## Finding the biaxial strain in the (100) plane that gives Zr2TiNiSi4 (Pm) a target mean nearest-neighbour distance

This brief looks for the biaxial strain in the (100) plane at which Zr2TiNiSi4 (Pm) has a mean nearest-neighbour distance of 2.4798 Å, to within 0.0010 Å. The calculations use PBE and are run with VASP 6.6.1. For reference, the available settings are -4.5, -3, -1.5 and 0 %, and no others.

The first run, at 0 %, gives 2.5065 Å. A value that is too high calls for a change of setting, and stretching a crystal usually moves its atoms apart. The next choice is -1.5 %, with a result of 2.5042 Å. The last step went the right way but not far enough, so the next run is at -3 %, further on. It gives 2.4984 Å. That was a step in the right direction, though too short. At -4.5 %, further along, the result is 2.4801 Å. The value is now close enough to 2.4798 Å, and the search ends after four runs.